Using SIESTA with PBE, we search for the biaxial strain in the (100) plane at which the mean nearest-neighbour distance of PdPtSi2 (Pmn2_1) equals 2.468 Å within 0.001 Å. Calculations can only be run at the following settings: 0, +0.8, +1.6 and +2.4 %.

The first calculation is made at 0 % and gives 2.461 Å. Our value is too low. It is known that stretching a crystal usually moves its atoms apart, so the search continues with +1.6 %. This gives 2.473 Å. From a straight line through the two most recent points, the target lies near +0.93 %. At +0.8 %, the nearest available setting, the result is 2.468 Å. The target of 2.468 Å is met within the tolerance, and the search ends here.